Which of 9 crystals of space group P1 has a band gap of 2.2 eV within 0.1 eV? Band gap is calculated one candidate at a time with PBE in CP2K. Crystal structures relaxed with LDA before these calculations. Candidates and their known mean atomic mass:

```
candidate     mean atomic mass (u)
GaSiGe2                      60.77
ZrHfW2O10                    56.96
HfSi2GeN4O2                  39.53
Li4TeSeO6                    27.53
MgZnCdHg3Te6                130.79
Sc2CdS4                      47.22
ZrHf3Te2S2O4                 84.17
Zr3HfTe2S2O4                 69.62
CsZnBAsPO8                   34.08
```

Previous results for crystals of space group P1 mostly pair a higher mean atomic mass with a smaller band gap, and candidates are chosen accordingly.

The first candidate, Li4TeSeO6, gives 3.2 eV. Above the target, so a higher mean atomic mass is tried next. ZrHfW2O10, at 56.96 u, gives 2.2 eV. Match found after two runs: this crystal meets 2.2 eV within tolerance.